**Biaxial strain in the (001) plane required for a target mean nearest-neighbour distance of BaSrZr2O6 (P4/mmm)**

The biaxial strain in the (001) plane is sought at which BaSrZr2O6 (P4/mmm) has a mean nearest-neighbour distance of 2.265 Å within 0.002 Å. Each run is a rigid-ion Morse calculation in LAMMPS 22 Jul 2025. Runs can be performed at -2, -1, 0, +1 and +2 % and at no other setting.

A first run at -1 % yields 2.245 Å. The value so far is too low. Since stretching a crystal usually moves its atoms apart, the next setting is 0 %, which gives 2.257 Å.

The last two runs, joined by a straight line, reach the target at about +0.7 %. The run at +1 %, the nearest setting, yields 2.266 Å. The target 2.265 Å is met within the tolerance, which ends the search after three runs.

The runs above are tabulated in the order made.

```
strain (%)  mean nearest-neighbour distance (Å)
-1                                        2.245
0                                         2.257
1                                         2.266
```